# Search over share of P replaced by Se for a set maximum atomic spin moment in TiMnP2 (P-3m1)

At what share of P replaced by Se does the maximum atomic spin moment of TiMnP2 (P-3m1) reach 2.36 μB, within 0.02 μB? Calculations with PBE in GPAW answer this. Calculations can be run at 0, 5.56, 12.5 and 25 % and at no other settings.

Starting at 12.5 % gives a value of 2.44 μB.

The value is above the target. A second run at 5.56 % is needed to find the direction. It gives 2.37 μB. That is within the allowed distance from 2.36 μB. The search is complete.